## Finding the biaxial strain in the (0001) plane that gives TaN (WC type) a desired maximum zone-centre phonon frequency without LO shift

At which biaxial strain in the (0001) plane does the maximum zone-centre phonon frequency without LO shift of TaN (WC type) come to 549.16 cm⁻¹, within 0.90 cm⁻¹? We settle this by calculations with PBEsol in the unnamed plane-wave code. Calculations are available only at the following settings: -0.5, 0, +0.5 and +1 %.

Starting at 0 %, the result is 554.75 cm⁻¹. This is too high, and from one run alone we cannot tell which way to go. A second run at +0.5 % gives 548.59 cm⁻¹.

The result lies within the tolerance of the target value, so no further runs are needed. Interpolated between the runs, the setting for exactly 549.16 cm⁻¹ is about +0.454 %.